The question addressed here is which of 9 crystals that contain lanthanum reaches a density of 4.836 g/cm³, with a tolerance of 0.100 g/cm³. It is answered by calculating the density with r2SCAN in VASP, candidate by candidate. The mean atomic mass of each candidate is already known and is listed below.

```
candidate	structure	mean atomic mass (u)
LaTaO4	Cmc2_1	64
La2LuYO6	P3m1	64
Ca2LaPC	P4mm	52
LaYSc2O6	P-3m1	41
LaIn2BiO6	Pmn2_1	67
LaZrNO2	I2_12_12_1	55
LaTiNO2	Pmma	47
LaAl2	cubic Laves	64
LaHfNO2	Pmma	73
```

The search is guided by earlier results for crystals that contain lanthanum: in these, a higher mean atomic mass is mostly accompanied by a higher density. LaTiNO2 is taken as the starting candidate, and its density is found to be 6.279 g/cm³. With the value too high, LaYSc2O6 is chosen next for its lower mean atomic mass of 41 u. The calculation returns 4.793 g/cm³. This crystal therefore meets the target of 4.836 g/cm³ within the tolerance and is the one sought.